**A screen of crystals that contain aluminium by minimum direct gap**

In this part we want to find which of 10 crystals that contain aluminium has a minimum direct gap of 0.5 eV, within 0.1 eV. The minimum direct gap is calculated for one candidate at a time with PBE in the unnamed code.

We start from the volumes per atom of the candidates, which were calculated before:

| candidate | volume per atom (Å³) |
|---|---|
| Y2ScAlN4 (I4/mmm) | 12.7 |
| Al3GaIn4O12 (R3) | 10.8 |
| Sc2Al3CuO8 (P1) | 10.9 |
| GaAlSb2 (Cm) | 30.1 |
| LuYAl2O6 (P-3m1) | 11.8 |
| LuYAl2O6 (I-42m) | 10.2 |
| AlGaInAs3 (Imm2) | 25.5 |
| SrHfAl2O6 (P4/mmm) | 10.2 |
| Sc6AlN7 (C2/m) | 11.1 |
| LuYAl6O12 (P1) | 11.2 |

For crystals that contain aluminium, a larger volume per atom usually goes along with a smaller minimum direct gap, based on earlier results. This helped us choose the next candidate.

We started with GaAlSb2, which gives 0.3 eV.

This is too low, so next we tried a crystal with a smaller volume per atom: AlGaInAs3, whose volume per atom is 25.5 Å³. It gives 0.3 eV.

This is lower than we want, so we went to Y2ScAlN4, whose volume per atom of 12.7 Å³ is smaller. We get 0.5 eV.

That is close enough, so this is the one.